Picking one of the crystals that contain titanium by its volume per atom

Among 12 crystals that contain titanium, which one has a volume per atom close to 16.616 Å³? We accept anything within 0.300 Å³. Each run is a PBEsol calculation in ABINIT. Each candidate comes with a known mean atomic mass. The table shows these values.

```
candidate	structure	mean atomic mass (u)
TiTaCN	P4/mmm	64
PbTiO3	Amm2	61
HfTiSi2O8	I-4m2	34
TiZnO3	C2/m	32
TiTaRu2	Heusler	108
TiGe2SnO6	P4/mmm	41
Ti4Nb4C5	Cm	48
LiTi2BiO6	R3	41
Rb2TiCl6	Fm-3m	48
TiNbN2	P-3m1	42
Ti2Ag	I4/mmm	68
Ca2TiSnO6	P4/mmm	34
```

Here is a rule of thumb for crystals that contain titanium. When the mean atomic mass is higher, the volume per atom is mostly larger, too. Earlier results support this, and we use it to choose.

We start with TiNbN2. The result is 9.895 Å³. We fell short. So we pick Ti2Ag, which has a higher mean atomic mass of 68 u. The result is 16.636 Å³. This meets 16.616 Å³ within the tolerance. So the search has found its crystal.